This section looks for the biaxial strain in the (0001) plane that brings the volume per atom of YAlO3 (R-3c) to 10.27 Å³ within 0.01 Å³. Each run is a PET-MAD-S 1.6 calculation in UPET 0.3.1. You can pick from 0, +0.5, +1 and +1.5 %, and no other settings are possible for the runs.

We start at 0 % and get 10.12 Å³. It helps to remember that stretching a crystal usually gives it more volume. Our value is too low, so +0.5 % is the next setting on the right side, and it gives 10.20 Å³. Fitting a straight line to the last two points gives about +0.94 %. The closest setting we can use is +1 %, with a result of 10.28 Å³. This value is close enough to the target, and we stop after three runs.